### Which of the crystals of space group Pm has the wanted Fermi velocity

Using VASP with PBE, the Fermi velocity is calculated for one of 10 crystals of space group Pm after another, until one comes within 0.300 ×10⁵ m/s of 7.969 ×10⁵ m/s. Here are the candidates together with their volume per atom, as found in earlier calculations.

| candidate | volume per atom (Å³) |
|---|---|
| YNbZnPd | 19.114 |
| Zn2SnPb | 23.131 |
| YNbZnNi | 18.235 |
| Zn2PbSb | 23.307 |
| Zn2PbAs | 22.032 |
| ScNbVMo | 17.104 |
| ScNbNi2 | 15.369 |
| NbW2Mo | 16.459 |
| YNbZnPt | 19.544 |
| Zn2PbBi | 24.445 |

The choice here is guided by earlier results for crystals of space group Pm, where a larger volume per atom has mostly come with a higher Fermi velocity. The search starts with ScNbVMo, which gives 2.795 ×10⁵ m/s. To bring the value up, a crystal with a larger volume per atom is needed. Zn2SnPb, with a volume per atom of 23.131 Å³, gives 11.083 ×10⁵ m/s. Since the result is above the target, a crystal with a smaller volume per atom comes next. YNbZnPt, at 19.544 Å³, gives 2.486 ×10⁵ m/s. A linear estimate based on the last two results gives a volume per atom of about 21.832 Å³. Since Zn2PbAs is nearest among those left, at 22.032 Å³, it is calculated next and gives 7.877 ×10⁵ m/s. The result falls within the tolerance, so this crystal is the answer and no more candidates need checking.